# Setting the band gap of Hf3Se5S (R3) through the biaxial strain in the (0001) plane

At what biaxial strain in the (0001) plane does the band gap of Hf3Se5S (R3) reach 0.840 eV, to within 0.009 eV? This is answered with a series of r2SCAN+D3(BJ) calculations in VASP. Runs are possible at -1, -0.5, 0, +0.5 and +1 % and at no other setting.

We start at 0 %, which gives 0.910 eV. Too high. A single run cannot indicate the direction of change, so we try -1 % next, which gives 0.760 eV. A straight line through the last two runs reaches the target at about -0.47 %. The nearest available setting is -0.5 %, which gives 0.837 eV. With this value inside the tolerance, the workflow finishes.

A complete list of the runs, in chronological order, is given below.

| strain (%) | band gap (eV) |
|---|---|
| 0 | 0.910 |
| -1 | 0.760 |
| -0.5 | 0.837 |